The problem is to find the biaxial strain in the (0001) plane at which the density of MgZn3O4 (P3m1) reaches 5.01 g/cm³, within 0.01 g/cm³. Calculations with PBEsol in Quantum ESPRESSO are used to answer it. The search is restricted to the settings at which runs can be performed, namely -1, -0.5, 0, +0.5 and +1 %.

The first run, at +1 %, gives 4.95 g/cm³. As the value found so far is too low and stretching a crystal usually lowers its density, the search continues with +0.5 %. The result at this setting is 4.97 g/cm³. A linear estimate from the last two results places the target near -0.50 %. We therefore run at -0.5 %, the nearest setting available, and obtain 5.02 g/cm³. This lies within the tolerance of the target, and the search ends here after three runs.